**Adjustment of biaxial strain in the (100) plane to a target band gap in MgCd2Te2S (Imm2)**

This section determines, by calculation with PBE+D3(BJ) in Quantum ESPRESSO, the biaxial strain in the (100) plane that gives MgCd2Te2S (Imm2) a band gap of 0.532 eV to within 0.020 eV. The geometries on which these values rest were obtained by relaxation with PBE. At settings other than 0, +1, +2 and +3 %, no runs could be done.

A first run is made at 0 %. It gives 0.864 eV. The value from the first run is too high, and that run used the extreme setting. Accordingly, the search continues on the one remaining side with +1 %, which gives 0.756 eV.

Drawing a straight line through the two most recent results gives an estimate of about +3.1 %. At the nearest available setting, +3 %, the value is 0.531 eV. With 0.531 eV at +3 %, the target of 0.532 eV is met.